### Which biaxial strain in the (110) plane gives IrRuO4 (P-42_1m) the in-plane stress we want

The task is to find the biaxial strain in the (110) plane at which IrRuO4 (P-42_1m) has an in-plane stress of 19.150 GPa, within 2.000 GPa. I use r2SCAN calculations in VASP 6.6.1 for it. I can run the calculations at -3, -1.5, +1.5 and +3 % and at no other settings.

I start at -3 % and get -24.974 GPa.

So far the value comes out too low. I choose +1.5 % next because more stretching needs more tensile stress, and it gives 10.063 GPa.

A straight line through the last two results points to about +2.7 %. I run +3 %, the closest setting available, and it gives 18.617 GPa.

That is within the tolerance, and the search stops here.